This section finds the biaxial strain in the (001) plane at which Ti2GePbO6 (I4mm) has a mean nearest-neighbour distance of 1.951 Å, within 0.001 Å. The runs use PET-OMat-S in UPET. Values can be obtained at -3, -2, -1 and 0 %, but not in between.

The first run, at 0 %, gives 1.955 Å. The result so far is too high. Since stretching a crystal usually moves its atoms apart, the next setting is -2 %. It gives 1.948 Å. A straight line through the last two points crosses the target at about -1.1 %. The run at -1 %, the nearest setting, gives 1.951 Å. That is within the tolerance, so no further run is needed.